# Which of the films with (110) faces that contain tellurium has the wanted ionisation energy

I want to find, among 12 films with (110) faces that contain tellurium, one with an ionisation energy of 4.51 eV within 0.07 eV. Each candidate is calculated separately with HSE06 in VASP 6.6.1. I did not relax the structures again, as this had been done beforehand with PBE. For each candidate I already know the band gap from earlier calculations:

```
candidate	crystal structure	film	band gap (eV)
LiInTe2(110)	I-42d	9.2 Å	2.43
Zn3TeSe2(110)	–	12 Å, Te at the surface	2.27
BaTe(110)	rock salt	10.0 Å	2.33
HfSiTe4(110)	Cmc2_1	11.4 Å	0.92
ZnTe(110)	zinc blende	6.5 Å	2.46
Sn4PbTe5(110)	I4/mmm	9.7 Å	0.78
Ga2Ag2TeS3(110)	–	8 Å, Te at the surface	2.62
GaCuTe2(110)	I-42d	8.6 Å	1.67
HgTe(110)	zinc blende	4.7 Å	1.92
CdTe(110)	zinc blende	9.3 Å	2.12
Si7Te2S12(110)	–	14 Å, Te at the surface	2.50
MgTe(110)	zinc blende	16.1 Å	3.21
```

In earlier results for films with (110) faces that contain tellurium, the ionisation energy is mostly higher when the band gap is larger. This tells me which candidate to try.

The first candidate is LiInTe2(110). Its ionisation energy is 6.15 eV. To bring the value down I need a smaller band gap, so I calculate Sn4PbTe5(110) (0.78 eV) and find 4.50 eV. The result is within the tolerance, so this is the crystal I wanted.